Tuning the transverse strain of AlGa2P3 (P3m1) by varying the strain along [0001] under uniaxial stress

The question was at which strain along [0001] under uniaxial stress AlGa2P3 (P3m1) would have a transverse strain of 0.432 %, to within 0.040 %. Calculations with PET-OMAD-S in UPET were used to answer it. For this question, the available settings were -2, -1, +1 and +2 %, and each run used one of these values.

A first run was made at +1 %. It gave −0.200 %.

At this point the value was too low. From physics, a crystal that is stretched in one direction usually shrinks across it. Following this, −2 % was run next and gave 0.433 %.

This met the target of 0.432 % within the tolerance, so the search was complete.